The search concerns SiC (P3m1) and asks which biaxial strain in the (0001) plane brings its in-plane stress to -9.64 GPa, within 1.00 GPa. The answer is obtained from PBEsol calculations in GPAW 26.7.0. Calculations are available only at -1.6, -0.8, +0.8 and +1.6 %.

Starting at -0.8 %, the calculation gives -4.93 GPa. So far the result is too high. It is known that more stretching needs more tensile stress. The search therefore moves to -1.6 %, and the result there is -10.18 GPa. This lies within the tolerance, and no further runs are required. Interpolated between the calculated points, exactly -9.64 GPa would be attained at about -1.518 %.